This search concerns HfTiO4 (I-4m2) and its maximum zone-centre phonon frequency without LO shift. The target is 644.44 cm⁻¹, with a tolerance of 3.00 cm⁻¹. The setting to vary is the biaxial strain in the (001) plane, and the runs use PBE in SIESTA. The only settings that can be computed are -0.75, 0, +0.75 and +1.5 %.

At +1.5 %, the first run gives 628.54 cm⁻¹. The first run was made at a setting at one end of the range, and its value was too low, so only settings on one side remain. The next run therefore uses 0 %, which gives 663.44 cm⁻¹. By a linear estimate, the target lies at about +0.82 %. We take the nearest available setting, +0.75 %. The result is 643.32 cm⁻¹. That meets the target of 644.44 cm⁻¹. No further runs are needed.